### Exercise: the pressure that gives Al5BN6 (P3m1) a chosen minimum direct gap

Find the pressure at which Al5BN6 (P3m1) has a minimum direct gap of 4.69 eV, within 0.02 eV. The runs use r2SCAN in GPAW. We may compute the crystal at 0, 2.5, 5, 7.5 and 10 GPa and at no other setting.

Start at 7.5 GPa: the result is 5.01 eV. Too high. A single run does not tell the direction, so we try 10 GPa as well and get 5.11 eV. Drawing a straight line through the last two points puts the target near -0.5 GPa. We run the nearest setting, 0 GPa, and get 4.70 eV. This is within the tolerance, and the search stops here, after three runs.